At what biaxial strain in the (11-20) plane is the volume per atom of YRu3Si2 (P6/mmm) 15.67 Å³, to within 0.02 Å³? We find out with PBEsol calculations in VASP 6.6.1. Runs are possible only at -1.5, -1, -0.5 and 0 %.

A run at 0 % opens the search with 15.72 Å³. The value so far is too high. Since stretching a crystal usually gives it more volume, the next run uses −1 %. It gives 15.55 Å³. A linear estimate places the target at about −0.29 %. Since −0.5 % is the nearest available setting, the next run uses it and gives 15.64 Å³. No setting reaches 15.67 Å³ within the tolerance. −0.5 % and 0 % are neighbours, and their results bracket the target, but neither lies within the tolerance. The closest is −0.5 %, with 15.64 Å³. A straight line between the two results reaches 15.67 Å³ at about −0.31 %.

All runs described above appear here in the order of their execution.

```
strain (%),volume per atom (Å³)
0,15.72
-1,15.55
-0.5,15.64
```